Finding the biaxial strain in the (001) plane that gives ZrN (rock salt) a chosen density

At which biaxial strain in the (001) plane does the density of ZrN (rock salt) reach 7.543 g/cm³, within 0.020 g/cm³? We answer this with calculations using PBEsol in Quantum ESPRESSO 7.5. Runs can be done at -3, -2, -1 and 0 %, and at no other setting.

Run 1 is at -3 % and gives 7.785 g/cm³. The next run uses -1 % and gives 7.532 g/cm³. This choice follows from two facts: the value so far is too high, and stretching a crystal usually lowers its density. This lies within the tolerance around the target, and the search is complete after two runs.